The goal is an in-plane stress of 1.46 GPa, within 0.30 GPa, for Al3Cu4 (C2/m). The setting to adjust is the biaxial strain in the (001) plane, and each run uses EAM in LAMMPS. Runs can only be set up at the following settings: -2, -1, +1 and +2 %.

A first calculation at −1 % yields −1.55 GPa. So far the result is too low, and it is known that more stretching needs more tensile stress. The search therefore continues with +1 % and obtains 1.47 GPa.

That is close enough to 1.46 GPa to lie within the tolerance, so the search stops after two runs. If one interpolates between the runs, 1.46 GPa itself falls at about +0.99 %.